An ionisation energy of 5.1 eV, within 0.2 eV, is to be found among 15 films with (001) faces. Calculations with revPBE in GPAW 26.7.0 are carried out for one candidate at a time. Prior to these calculations, the structures had been relaxed with PBEsol. Earlier calculations provide the band gap for every candidate. These values are collected in the following table.

```
candidate,crystal structure,film,band gap (eV)
Al3In2N5(001),–,"10 Å, In at the surface",0.28
SiGeN2O(001),P2_1,9.6 Å,2.76
ZrSO(001),P2_13,11.4 Å,1.99
Sc3In2N5(001),–,"11 Å, In at the surface",0.24
SnTe(001),rock salt,6.3 Å,0.62
Cd2As3I(001),C2/c,7.8 Å,0.38
PbS(001),rock salt,8.8 Å,0.95
AlN(001),–,"10 Å, Al at the surface",3.31
Sc2Al3N5(001),–,"10 Å, Sc at the surface",0.47
Ba2SnO4(001),I4/mmm,19.9 Å,2.47
ZrO2(001),P2_1/c,7.8 Å,3.97
YNbO4(001),P2/c,13.1 Å,3.40
Ga2O3(001),C2/m,11.3 Å,1.19
Si(001),C2/m,"7.9 Å, H-capped",1.10
Mg2Cd3O5(001),–,"12 Å, Mg at the surface",0.62
```

Among films with (001) faces, earlier results indicate that the ionisation energy is mostly higher where the band gap is larger. The candidates are selected with this in mind. The search begins with Sc3In2N5(001), and its ionisation energy is found to be 3.8 eV. Since the value falls short of the target, a candidate with a larger band gap is chosen, namely Ga2O3(001) (1.19 eV). The calculation yields 6.7 eV. To lower the result, a crystal with a smaller band gap is required, and Al3In2N5(001), with 0.28 eV, is selected. It gives 1.9 eV. A straight line through the last two results places the target at a band gap of about 0.89 eV. Of the candidates left, PbS(001) comes nearest, with 0.95 eV, and it gives 4.2 eV. From a straight line through the two most recent results, a band gap of about 1.21 eV is expected to meet the target. The next candidate is Si(001), whose band gap of 1.10 eV comes closest, and the result is 5.0 eV. The target of 5.1 eV is met within the tolerance, and the search among the crystals ends here.